In this protocol the effective electron mass of 12 crystals that contain scandium is calculated one crystal after the other with PBE in CP2K 2026.2 until one of them reaches 0.322 mₑ within 0.050 mₑ. The table below gives, for each candidate, the minimum direct gap obtained in earlier calculations.

```
candidate           minimum direct gap (eV)
ScAl2InN4 (P3m1)                       1.61
LuScAl2O6 (Pmma)                       3.69
ScInO3 (R3c)                           2.58
Sc4Al2GaN7 (I4mm)                      0.32
Sc4Al2GaN7 (R3m)                       1.62
LaScIn2O6 (P-6m2)                      1.30
YScGa4N6 (Cm)                          2.58
MgScS2I (I-4m2)                        2.00
ScAlBi2 (R3m)                          0.50
Sc4GaN5 (R-3m)                         1.36
ScNb2AlO8 (Cm)                         3.60
Sc2HfPbO6 (Pmn2_1)                     3.07
```

The choice of candidate follows a trend seen in earlier results for crystals that contain scandium: where the minimum direct gap is larger, the effective electron mass is mostly larger as well.

As the first candidate we take ScNb2AlO8. Its effective electron mass comes out at 1.166 mₑ. The result is above the target, so we continue with ScInO3, a candidate with a smaller minimum direct gap (2.58 eV), and obtain 0.395 mₑ. This is too high, so the next candidate should have a smaller minimum direct gap. We choose MgScS2I, whose minimum direct gap is 2.00 eV, and obtain 0.969 mₑ. With MgScS2I the value moved in the wrong direction, so the minimum direct gap alone does not decide the result. Nevertheless, the search is continued. To bring the value down toward the target, a crystal with a smaller minimum direct gap is chosen next: Sc4GaN5, at 1.36 eV, which gives 0.319 mₑ. This crystal thus meets the target within the tolerance, which concludes the search after four runs.